**CaTe (rock salt): pressure needed for a given density**

At which pressure does the density of CaTe (rock salt) reach 4.33 g/cm³, within 0.01 g/cm³? r2SCAN calculations in GPAW 26.7.0 answer this. Calculations are available only at 0, 0.5, 1 and 1.5 GPa.

A first calculation at 1 GPa yields 4.38 g/cm³. The value so far is too high. Since pressure raises the density, the next run uses 0.5 GPa, which gives 4.33 g/cm³. This satisfies the tolerance. No more settings are tried.